For SiGe3Sn2 (P3m1), we look for the biaxial strain in the (0001) plane that gives a density of 5.132 g/cm³, to within 0.009 g/cm³. Each run is a GFN1-xTB calculation in tblite. The choice is restricted to -1, 0, +1 and +2 %, since these are the only settings at which a run can be made.

The first run, at 0 %, gives 5.075 g/cm³.

So far the value is too low. Physics gives a clear hint here: stretching a crystal usually lowers its density. Following that hint, we move to -1 % and obtain 5.136 g/cm³.

This meets the tolerance, and no further runs are needed.

An exact value of 5.132 g/cm³ would lie, by interpolation, at about -0.93 %.